Question: at which thickness of a film with (101) faces does the mean nearest-neighbour distance of TiSb2 (I4/mcm) reach 2.75 Å, within 0.01 Å? Calculations with PET-OMAD-S in UPET answer it. Runs are available only at 4.3, 6.5, 8.7 and 10.8 Å.

Starting at 6.5 Å gives 2.77 Å. The result is too high. One point does not give a direction. So the next run is at 10.8 Å, giving 2.79 Å. Wrong direction. So the next run is at 4.3 Å, on the other side. Result: 2.75 Å. This meets the target of 2.75 Å. No further runs.